**Dependence of the electron affinity of CdSe (zinc blende) on thickness of a film with (110) faces**

Sought: the thickness of a film with (110) faces that gives CdSe (zinc blende) an electron affinity of 4.356 eV ± 0.030 eV. Method: r2SCAN+rVV10. Program: VASP. The crystal structures were relaxed beforehand with r2SCAN. Calculations are available only at 4.3, 6.5, 8.6 and 10.8 Å.

An initial calculation at 4.3 Å gives 3.750 eV. Run 1 was placed at a boundary setting and returned a value below the target. All remaining candidates lie on one side of it. The next run, at 8.6 Å, returned 4.266 eV. The last step went in the right direction but not far enough. The next run, at 10.8 Å, gives 4.354 eV. This is within the tolerance of the target, and the search ends.